Selecting among crystals that contain aluminium by electronic permittivity

The question to be answered is which of 12 crystals that contain aluminium has an electronic permittivity of 5.69, within 0.20. The electronic permittivity is calculated for one candidate at a time with PBE in ABINIT.

The table below lists the band gap of the candidates, taken from earlier calculations.

| candidate | band gap (eV) |
|---|---|
| ScAlGa2N4 (P3m1) | 2.38 |
| AlB2N3 (Imm2) | 3.08 |
| Al5InN6 (P31m) | 2.94 |
| Al2AsP (Cm) | 1.47 |
| ScAl2GaN4 (Pm) | 3.10 |
| ScAl2GaN4 (Cm) | 2.93 |
| AlP (zinc blende) | 1.63 |
| AlN (zinc blende) | 3.31 |
| NaAlH4 (I4_1/a) | 4.60 |
| Al5GaN6 (P31m) | 3.63 |
| Al5InP6 (P31m) | 1.87 |
| Al4AsP3 (P-4m2) | 1.42 |

The selection is guided by earlier results for crystals that contain aluminium, in which a larger band gap mostly accompanies a lower electronic permittivity. For Al5GaN6, taken first, the electronic permittivity comes out as 4.72. This is too low, so a crystal with a smaller band gap is taken next: AlB2N3, whose band gap is 3.08 eV. It gives 4.73. As the result is too low, ScAlGa2N4 is taken next, its band gap of 2.38 eV being smaller. The calculation gives 5.96. A value above the target calls for a crystal with a larger band gap. The choice falls on ScAl2GaN4 (Cm) (2.93 eV), which yields 5.55. The crystal sought has thus been found, after four runs.